Here the search is over 15 crystals that contain titanium for a shear modulus of 36.2 GPa, allowing 6.0 GPa. The calculations are done one at a time with PET-MAD-S 1.6 in UPET.

Earlier calculations give the mean nearest-neighbour distance for every candidate, listed below.

```
candidate          mean nearest-neighbour distance (Å)
Ti3W3Sb2 (R32)                                   2.627
Ti3TaSi4 (Pmmm)                                  2.587
Ti2SiGe (Pmmm)                                   2.618
ZrTiSiGe (P2_1/m)                                2.575
TiVSi2 (R-3m)                                    2.455
TiAlCuW (F-43m)                                  2.670
Hf2TiC3 (I4/mmm)                                 2.225
Ti4ZnGeC2 (P-6m2)                                2.275
TiSn3S8 (R-3m)                                   2.510
HfTi2Nb2N5 (R-3m)                                2.162
Zr2HfTiN4 (Cccm)                                 2.224
ZrTi2WSi8 (Amm2)                                 2.499
HfTiMo2N4 (P2/m)                                 2.179
TiV3Rh12 (Im-3m)                                 2.657
ZrTi3Si4 (Pmmm)                                  2.632
```

Earlier results for crystals that contain titanium suggest that a larger mean nearest-neighbour distance usually goes with a lower shear modulus, and we use that to guide the choice.

First up is Hf2TiC3, and its shear modulus is 176.5 GPa. Too high, so the next choice is TiAlCuW, whose mean nearest-neighbour distance is larger at 2.670 Å. The result is 33.4 GPa. So this is the one, and the search ends after two runs.